Which of 10 films that contain arsenic has an ionisation energy of 5.654 eV, within 0.040 eV? The ionisation energy is calculated for one candidate at a time. The calculations use PBE in VASP 6.6.1.

Each candidate's band gap comes from an earlier calculation. The table gathers these values.

\begin{tabular}{lrrr}
\hline
candidate & crystal structure & film & band gap (eV) \\
\hline
Al3AsP2(100) & I-4m2 & 7.9 Å & 1.3 \\
In3Sb2As(100) & Imm2 & 9.2 Å & 0.7 \\
Al2GaAsP2(11-20) & P3m1 & 5.9 Å & 0.5 \\
Al4GaAs2P3(100) & Imm2 & 4.0 Å & 2.1 \\
Al5As4P(11-20) & R3m & 4.0 Å & 2.0 \\
AlAs(110) & zinc blende & 4.0 Å & 1.9 \\
In2SbAs(11-20) & P3m1 & 6.8 Å & 0.8 \\
Al3Ga2Sb4As(11-20) & R3m & 6.5 Å & 0.2 \\
Al3Ga2SbAs4(11-20) & R3m & 6.2 Å & 0.3 \\
AlIn4Sb3As2(11-20) & R3m & 9.0 Å & 0.8 \\
\hline
\end{tabular}

Among films that contain arsenic, a larger band gap mostly goes with a higher ionisation energy. Earlier results show this. We use it to pick the next candidate. The first calculation is for Al3Ga2SbAs4(11-20). It gives an ionisation energy of 5.116 eV. The result is below the target. A crystal with a larger band gap is needed. Al3AsP2(100) has a band gap of 1.3 eV, and it gives 5.557 eV. The value falls short. So the search moves to a larger band gap. Next is Al5As4P(11-20), with 2.0 eV. It yields 5.704 eV. A straight line through the last two results puts the target at a band gap of about 1.8 eV. Among the crystals left, AlAs(110) comes nearest, at 1.9 eV. It gives 5.632 eV. This is the crystal we were looking for.